Using VASP at the PBE level, we searched for the biaxial strain in the (0001) plane giving LaCl3 (P6_3/m) a birefringence of 0.0933, within 0.0006. We can carry out calculations at -2.4, -1.6, -0.8 and 0 %, and at no other settings.

The first run, at −2.4 %, gives 0.0821. The opening run used the end setting and fell short. Only one side of the range is left to try, so the next run uses −0.8 %, giving 0.0895. Drawing a straight line through the last two results suggests about +0.02 %. The nearest setting we can use is 0 %, giving 0.0934. Close enough to 0.0933, so the search is complete.